At which share of Al replaced by In does the transverse speed of sound of AlN (zinc blende) reach 2.82 km/s, within 0.20 km/s? To answer this I ran calculations with r2SCAN in the unnamed code. Please keep in mind that the runs are restricted to 0, 25, 50, 75 and 100 %.

The starting point was 0 %, where the result was 6.37 km/s. With the extreme setting of the first run giving too high a result, every remaining candidate lay on a single side of it. Of these, 50 % was tried next, and the calculation returned 3.92 km/s. Drawing a straight line through the last two results, one arrives at about 72 %. The closest setting available is 75 %, and it gave 3.31 km/s. On a straight line through the two latest runs, the target falls at about 95 %. The run at 100 %, the closest available, gave 2.83 km/s. With this result the target is met within the tolerance, after four runs.

I have collected all of these runs in the following table, in chronological order.

| share replaced (%) | transverse speed of sound (km/s) |
|---|---|
| 0 | 6.37 |
| 50 | 3.92 |
| 75 | 3.31 |
| 100 | 2.83 |